Among 11 sheets that contain molybdenum, one with an energy above the bulk of 0.504 J/m², within 0.003 J/m², is sought. Candidates are calculated one at a time with rVV10 in the unnamed plane-wave code.

Earlier calculations give the layer spacing of each candidate, as listed below.

\begin{tabular}{lrr}
\hline
candidate & form & layer spacing (Å) \\
\hline
MoTe4Br & 2 layers & 6.7049 \\
MoO3 & 3 layers & 7.0823 \\
WMoTe3S & 2 layers & 7.1562 \\
TaWMoS6 & 2 layers & 6.1042 \\
ReMoSeS3 & 3 layers & 6.3105 \\
WMoSe4 & 2 layers & 6.5890 \\
NbMoS4 & 2 layers & 6.0711 \\
W2MoS6 & 3 layers & 6.2279 \\
Mo2Te3S & 2 layers & 7.0631 \\
MoSe2 & 4 layers & 6.5726 \\
WMoO6 & 2 layers & 7.1532 \\
\hline
\end{tabular}

Earlier results for sheets that contain molybdenum show that those with a larger layer spacing mostly have a lower energy above the bulk, and this guides the choice. WMoTe3S comes first. Its energy above the bulk is 0.475 J/m². That lies below the target. Choosing a smaller layer spacing leads to MoTe4Br, at 6.7049 Å, which gives 0.401 J/m². MoTe4Br goes the wrong way, which shows that layer spacing is not all that matters. The search continues from here. Since the value is too low, NbMoS4 follows, with its smaller layer spacing of 6.0711 Å. The result is 0.530 J/m². A straight line through the last two results puts the target at a layer spacing of about 6.1988 Å. Of those left, W2MoS6 comes nearest (6.2279 Å), and it gives 0.478 J/m². By a straight line through the last two results, the target lies at a layer spacing of roughly 6.1495 Å. Next is TaWMoS6 (6.1042 Å), with a result of 0.503 J/m². This crystal meets the target within the tolerance, which ends the search.